# Finding a crystal with a given Debye temperature among crystals of space group R3m that contain sulfur

The question is which of 12 crystals of space group R3m that contain sulfur has a Debye temperature of 145.8 K. A tolerance of 9.0 K is allowed. Each candidate is calculated one at a time with PET-OMat-S in UPET 0.3.1.

The mean nearest-neighbour distance of every candidate is known from earlier calculations. It is shown below.

```
candidate,mean nearest-neighbour distance (Å)
MgZn4S5,2.37
MgCd3HgS5,2.54
AlHgSbS,2.48
MgBe3HgS5,2.18
Rb4MoSe3S,2.86
Cd5Te2S3,2.63
Ni2SeS,2.29
Zn5Te2S3,2.42
Zn4SnS5,2.40
ZnCd3Se3S,2.51
Mg5Hg2TeS6,2.51
KCrSeS,2.66
```

We limit the rule to crystals of space group R3m that contain sulfur. For these, earlier results show that a larger mean nearest-neighbour distance mostly means a lower Debye temperature. The next candidate is chosen accordingly.

We start with Ni2SeS. The result is 375.3 K.

This is too high. So a crystal with a larger mean nearest-neighbour distance comes next. That is Rb4MoSe3S, with a mean nearest-neighbour distance of 2.86 Å. It gives 135.2 K.

Too low. The next candidate needs a smaller mean nearest-neighbour distance. We take KCrSeS, at 2.66 Å. The result is 333.6 K.

Final step: no candidate qualifies. The results so far call for a mean nearest-neighbour distance between 2.66 Å and 2.86 Å. The search rule points to the same range. None of the candidates not yet tried lies there. Of all three runs, the closest result was 135.2 K, for Rb4MoSe3S.